### Target bulk modulus: candidates among crystals that contain tin

We search 15 crystals that contain tin for a bulk modulus of 128.86 GPa, allowing 7.00 GPa. The bulk modulus of each candidate is computed separately with MACE-MPA-0+D3(BJ) in MACE. For each candidate, the mean nearest-neighbour distance is known from earlier calculations and is shown below.

```
candidate        structure  mean nearest-neighbour distance (Å)
Sn4S7O                  P1                                2.376
Sn3N4               P6_3/m                                2.036
HfSi2SnO8               P2                                1.824
Si2Ge3SnN8              Pm                                1.798
TiSn2SeS5             P3m1                                2.537
ZrPtSn        half-Heusler                                2.748
Sn3Se5S                 Cm                                2.671
Sn5SeS9               P3m1                                2.585
SiGeSn2O8              P-1                                1.861
GeSn2Se6             P-31m                                2.626
GeSnSe4               C2/m                                2.606
ZnSnO3                C2/m                                1.973
Mg2Zn2SiSnO8          Imm2                                1.886
CdSn5O6                 Cm                                2.206
CdSnO3                 R32                                2.121
```

In earlier results for crystals that contain tin, the mean nearest-neighbour distance and the bulk modulus mostly moved in opposite directions, with a larger mean nearest-neighbour distance matching a lower bulk modulus. This informs which candidate comes next. We begin with SiGeSn2O8, which gives 211.32 GPa. Since the value is above the target, we turn to Sn4S7O, with a larger mean nearest-neighbour distance of 2.376 Å. It returns 72.34 GPa. Linear estimate from the last two results: a mean nearest-neighbour distance of about 2.167 Å. The nearest remaining candidate, CdSn5O6 at 2.206 Å, gives 49.61 GPa. The result for CdSn5O6 moved away from the target, against the rule of thumb, so the mean nearest-neighbour distance is not all that counts. The search continues. Since the value is below the target, we turn to ZnSnO3, with a smaller mean nearest-neighbour distance of 1.973 Å. It returns 127.50 GPa. This crystal falls within the tolerance and is therefore the match. The search took four runs.